### A search by density among crystals of space group P-3m1

Target: a density of 5.10 g/cm³, within 0.40 g/cm³. Candidates: 14 crystals of space group P-3m1. Method: PBEsol in VASP 6.6.1, one calculation at a time.

The mean atomic mass of each candidate is already known:

| candidate | mean atomic mass (u) |
|---|---|
| ScTaInC | 88 |
| Ge3C | 57 |
| CaBe2N2 | 17 |
| WMo2Se9 | 91 |
| Y3Ag2Ir | 112 |
| HfTa2C3 | 96 |
| Cu2Pt3 | 142 |
| BaSrPt2P2 | 113 |
| In3Te2S | 105 |
| Y3Si2Cl | 60 |
| NbMo2 | 95 |
| HfWN2 | 98 |
| Al3FeNi2 | 42 |
| Cd5HgTe6 | 127 |

Among crystals of space group P-3m1, earlier results link the two properties. When the mean atomic mass is higher, the density is mostly higher. The choice follows this. For NbMo2, the first candidate, the calculation gives 9.88 g/cm³. Too high. Next comes a crystal with a lower mean atomic mass, Ge3C (57 u). Result: 5.50 g/cm³. That is close enough to 5.10 g/cm³. This crystal is the answer.